Question: which of 9 crystals of space group I422 has a formation energy of -0.396 eV/atom, within 0.020 eV/atom? Formation energy was calculated one candidate at a time with PBE in SIESTA.

For reference, here is the volume per atom of every candidate, taken from earlier calculations:

| candidate | volume per atom (Å³) |
|---|---|
| LaGa3Te4 | 28.76 |
| In4NiCu | 19.56 |
| YAl3Te4 | 27.47 |
| Al4CuRh | 15.41 |
| In4CuAg | 22.04 |
| In4CuAu | 21.90 |
| LuGa3Te4 | 27.11 |
| YIn3Te4 | 30.24 |
| In4CuPd | 20.90 |

Earlier results for crystals of space group I422 show that those with a larger volume per atom mostly have a lower formation energy. That guides the choice here.

1. The first run, for YIn3Te4, gives -0.465 eV/atom.
2. Below target, so the next candidate has a smaller volume per atom: LaGa3Te4 at 28.76 Å³. It gives -0.605 eV/atom.
3. The result for LaGa3Te4 moved away from the target, against the rule of thumb, so volume per atom is not the only factor. Since the value is too low, a smaller volume per atom is needed. In4CuAg, with 22.04 Å³, gives 0.020 eV/atom.
4. A straight line through the last two results puts the target at a volume per atom of about 26.51 Å³. The closest remaining candidate is LuGa3Te4 (27.11 Å³), which gives -0.413 eV/atom.

That is close enough to -0.396 eV/atom to be within the tolerance, so this crystal is the one sought.